## A crystal with a target effective electron mass among crystals of four elements

I searched 11 crystals of four elements for an effective electron mass of 0.400 mₑ, with a tolerance of 0.010 mₑ, calculating one candidate at a time with PBE in FLEUR.

Earlier calculations give the band gap of each candidate, listed in the table below.

```
candidate           band gap (eV)
Ca2InAgO4 (P4/mmm)           1.32
Zn2Cd2SeS3 (P3m1)            1.08
BaSrMg4Sb4 (P-3m1)           0.91
YSc2InN4 (P4/mmm)            0.34
SrCaTeS (R3m)                1.56
Sr2H2BrCl (P4mm)             4.07
Sc2GaInO6 (R3)               3.09
Sr2HfSnO6 (I4/m)             3.87
ScAlBi2O6 (P4/mmm)           0.82
YSc2InN4 (I4/mmm)            0.71
AlIn2As2P (I-4m2)            0.44
```

I chose the next candidate using a trend from earlier results: for crystals of four elements, a larger band gap mostly means a larger effective electron mass. For Ca2InAgO4, my first candidate, the effective electron mass is 0.340 mₑ. The value is too low, so SrCaTeS is tried next for its larger band gap of 1.56 eV. It gives 0.398 mₑ. This crystal is the one I was searching for.